Target density for Sr3BiAs (Pm-3m) through adjustment of the pressure

Using PBEsol in VASP, we look for the pressure at which the density of Sr3BiAs (Pm-3m) equals 4.952 g/cm³ to within 0.040 g/cm³. For this question the available settings are 0, 1.5, 3 and 4.5 GPa. Intermediate values cannot be run.

The first run, at 1.5 GPa, gives 4.869 g/cm³.

The result so far is too low, and pressure raises the density. On that basis the search continues with 3 GPa, which returns 5.058 g/cm³.

Neither 1.5 GPa nor 3 GPa gives a result within the tolerance, although the target of 4.952 g/cm³ lies between them and they are adjacent among the available settings. The closer of the two is 1.5 GPa, with 4.869 g/cm³. Drawing a straight line between their results gives an estimate of about 2.2 GPa for the target.